For SiO2 (P6_422), the biaxial strain in the (0001) plane is sought at which the minimum direct gap equals 7.659 eV, with a tolerance of 0.006 eV. The values are obtained from calculations with HSE06+D3(BJ) in the unnamed code. The crystal structures used in these calculations had previously been relaxed with r2SCAN. Results can be obtained at -2.4, -1.6, -0.8 and 0 %, and at no other settings.

The first run, at 0 %, gives 7.693 eV. The search began at the edge of the range of settings, where the computed value proved too high. All remaining candidates lie on a single side, and among them −0.8 % is examined next, with a result of 7.662 eV. The value falls within the accepted tolerance, which brings the search to an end after two runs.